# A search among crystals of space group Cmmm that contain oxygen for a given density

To find a crystal among 16 crystals of space group Cmmm that contain oxygen whose density equals 6.80 g/cm³ within 0.20 g/cm³, we calculated the density candidate by candidate using r2SCAN in the unnamed code.

Each candidate's mean atomic mass was known beforehand and is given in the table below.

```
candidate    mean atomic mass (u)
SiSn3O8                        43
ZnCdO2                         52
TaInO4                         60
Sb4TeSO4                       71
TaSbO5                         55
VRu2WO8                        47
Ba4MgZr5O15                    51
HfNb3O8                        49
Zr2Sn3O10                      47
ZrRu2Pb3O9                     71
ZrSn2Pb3O9                     73
Sn3PbO8                        58
NaNb2O5                        36
ZrNb3O8                        41
BaCaZr2O6                      46
TiWO4                          49
```

The choice of candidates was guided by earlier results for crystals of space group Cmmm that contain oxygen, in which a higher mean atomic mass mostly goes together with a higher density.

The initial calculation, for TaInO4, gives 8.06 g/cm³. This is above the target, so we turned to a crystal with a lower mean atomic mass, namely HfNb3O8 (49 u), which gives 6.72 g/cm³. Its value matches the target of 6.80 g/cm³ within the tolerance, so this is the crystal that was sought.